To find the strain along [010] under uniaxial stress that brings the minimum direct gap of Al5Ga2InSb2As6 (Pm) to 1.296 eV (within 0.005 eV), a series of HSEsol calculations was run in VASP. Structures used here had been relaxed beforehand with PBEsol. Runs are available only at -2, -1, 0, +1 and +2 %.

The first run, at 0 %, gives 1.373 eV. A second point is needed to find the direction, as the value is too high. At -2 % it is 1.298 eV. That is within tolerance of the target, so the search stops here.